# Locating the pressure at which BAsO4 (I-4) attains a given volume per atom

For BAsO4 (I-4), the pressure is sought at which the volume per atom equals 11.4 Å³ to within 0.1 Å³. The calculations employ PBE and were run in GPAW. The available settings are limited to 0, 3, 6 and 9 GPa, and calculations at intermediate values are not possible.

The initial run was made at 6 GPa and produced 10.9 Å³. Because pressure lowers the volume per atom, a value that is too low indicates which side of the range to pursue. The run at 0 GPa was chosen on that basis and yields 12.0 Å³. On a straight-line estimate through the last two results, the target lies at about 3.3 GPa. The next run was therefore made at 3 GPa, the nearest possible setting, and gave 11.4 Å³. This value agrees with the target of 11.4 Å³ within the tolerance, and the search ends here.